The question is which of 12 crystals of space group Cm that contain phosphorus has a formation energy of -0.4211 eV/atom, within 0.0100 eV/atom. The formation energy is calculated with WC in SIESTA 5.4.2, one candidate at a time.

Earlier calculations give the volume per atom of every candidate, listed below.

| candidate | volume per atom (Å³) |
|---|---|
| GaAlP2 | 20.6 |
| AlGa3Sb3P | 26.9 |
| AlGa3Bi3P | 29.1 |
| Al3Ga3As4P2 | 22.3 |
| Al5Sb3AsP | 26.2 |
| AlGa4InAs5P | 23.6 |
| Ga5InAs5P | 23.6 |
| AlGa3As3P | 22.6 |
| Al2Ga3InAs5P | 23.6 |
| Al5SbAs3P | 23.8 |
| GaInAsP | 24.6 |
| Ga5InSb3P3 | 25.4 |

To pick the next candidate, it helps that earlier results for crystals of space group Cm that contain phosphorus show the formation energy mostly rising with the volume per atom: a larger volume per atom tends to mean a higher formation energy. First up is AlGa3Bi3P, which gives -0.0056 eV/atom. To bring the value down, Al3Ga3As4P2 is next, as its volume per atom is smaller (22.3 Å³). The result is -0.4209 eV/atom. It falls within the tolerance, so the crystal has been found.